Finding the biaxial strain in the (001) plane that gives HfTi2NbO8 (Pmmm) a desired volume per atom

We want to find the biaxial strain in the (001) plane at which HfTi2NbO8 (Pmmm) has a volume per atom of 11.944 Å³, to within 0.020 Å³, using SevenNet-0 calculations in SevenNet. Calculations are available only at the following settings: -1, 0, +1 and +2 %.

The search opens with a run at 0 %, which gives 11.611 Å³. With the result too low, we can rely on a simple physical fact: stretching a crystal usually gives it more volume. The setting that this suggests next is +2 %, and it gives 11.939 Å³. That is close enough to the target of 11.944 Å³, and the search stops.